# Looking for the right electron affinity among films that contain chlorine

Out of 14 films that contain chlorine, which one comes to an electron affinity of 4.772 eV, within 0.100 eV? We check the candidates one after another with r2SCAN in GPAW. The structures themselves were not relaxed in these calculations. That step had been done earlier with PBEsol. The table below collects the band gap of each candidate, taken from earlier calculations.

| candidate | crystal structure | film | band gap (eV) |
|---|---|---|---|
| Cd2AsCl(11-20) | R3m | 4.4 Å | 2.213 |
| Cs2HfCl6(111) | Fm-3m | 11.9 Å | 4.755 |
| Cs2Ga2Br3Cl3(110) | Fmm2 | 15.0 Å | 1.210 |
| AgCl(001) | rock salt | 5.4 Å | 1.863 |
| Cu2BrCl(010) | Pmc2_1 | 19.9 Å | 1.174 |
| LiAgCl2(110) | – | 7 Å, Ag at the surface | 2.464 |
| LiCl(110) | – | 7 Å, Li at the surface | 5.937 |
| Na3YCl6(11-20) | R-3 | 14.1 Å | 5.147 |
| InAuCl2(001) | – | 9 Å, Au at the surface | 3.015 |
| Ga2AsCl(100) | Pmn2_1 | 4.0 Å | 1.487 |
| Si4Cl(111) | – | 13 Å, H-capped, Cl at the surface | 1.056 |
| RbBa2PCl2(11-20) | P-6m2 | 8.9 Å | 1.264 |
| InCl(001) | – | 9 Å, In at the surface | 1.915 |
| CsCl(110) | CsCl type | 17.2 Å | 5.288 |

Earlier results for films that contain chlorine offer a useful guide: those with a larger band gap mostly have a smaller electron affinity.

1. Our first calculation, for LiCl(110), gives 1.181 eV.
2. Since the value falls short, we look for a smaller band gap and choose Cs2Ga2Br3Cl3(110), with 1.210 eV. Its result is 4.470 eV.
3. The value lies below the target. A crystal with a smaller band gap should help, so Si4Cl(111) (1.056 eV) is next, giving 4.829 eV.

That settles it: this crystal is the one we were after.